Biaxial strain in the (001) plane as a control on the volume per atom of Cu5Ag3 (P2/m)

We ask at which biaxial strain in the (001) plane the volume per atom of Cu5Ag3 (P2/m) reaches 13.629 Å³, within 0.010 Å³, and answer this with PBEsol calculations in VASP 6.6.1. Calculations are available only at the following settings: -1.5, 0, +1.5 and +3 %.

We begin at -1.5 %, where the calculation yields 13.403 Å³. The current value is too low, and the physics offers a clear guide here: stretching a crystal usually gives it more volume. Following this, the search turns to 0 %, where the value is 13.485 Å³. The last two runs, joined by a straight line, point to roughly +2.6 %. At +3 %, the closest setting available, the value is 13.650 Å³. The target lies between the results at 0 % and +3 %, so the next run is at +1.5 %, between the two. It gives 13.597 Å³. It is not possible to reach 13.629 Å³ within the tolerance with the available settings. The two neighbouring settings +1.5 % and +3 % give results on either side of it, the closer being +3 % at 13.650 Å³. Taking a straight line between them, the target would correspond to about +2.4 %.